Controlling the maximum zone-centre phonon frequency without LO shift of WTeSe (single layer) by biaxial strain in its plane

Calculations with rev-vdW-DF2 in CP2K 2026.2 serve to find the biaxial strain in its plane that brings the maximum zone-centre phonon frequency without LO shift of WTeSe (single layer) to 266 cm⁻¹, to within 1 cm⁻¹. Calculations are available only at 0, +1.2, +2.4 and +4.8 %, so the answer must be chosen from these settings.

Starting at 0 % gives 274 cm⁻¹. The opening run, at the outermost setting, returned a value that is too high. The remaining candidates all lie on one side of it, so +1.2 % follows, with a result of 270 cm⁻¹. The last two points, joined by a straight line, meet the target at roughly +2.4 %. The closest available setting is +2.4 %, with a result of 266 cm⁻¹. The target of 266 cm⁻¹ is thereby reached within the tolerance, after three runs in total.